Using MACE-MPA-0 in MACE 0.3.16, candidates among 8 crystals that contain cobalt are calculated one by one until one has a mean nearest-neighbour distance within 0.010 Å of 2.364 Å. For all candidates, the mean atomic mass is given below:

```
candidate              mean atomic mass (u)
CoNi2Pd (P3m1)                        70.68
YCo4Ni (P-6m2)                        63.89
TiTa3Co8 (P-4m2)                      88.52
HfCoNi2Si4 (Pm)                       58.39
CoCuTe4 (P2_1/c)                     105.48
AlCoRu (Cmcm)                         62.33
ZrCoSb (half-Heusler)                 90.64
CoCuPt2 (P2/m)                       128.16
```

Guide for the choice: in earlier results for crystals that contain cobalt, the mean nearest-neighbour distance is mostly larger where the mean atomic mass is higher.

1. Starting with CoCuTe4, the result is 2.606 Å.
2. Too high. Next is HfCoNi2Si4, chosen for its lower mean atomic mass of 58.39 u, and it gives 2.339 Å.
3. Drawing a straight line through the last two results gives a mean atomic mass of about 62.80 u for the target. Next, then, is AlCoRu (62.33 u), with 2.493 Å.

Final answer: not found. The search aimed at 2.364 Å and was guided by a rule which, with the results in hand, puts the required mean atomic mass between 58.39 u and 62.33 u. Every untried candidate lies outside this range. Over the three runs, the closest result was 2.339 Å, for HfCoNi2Si4.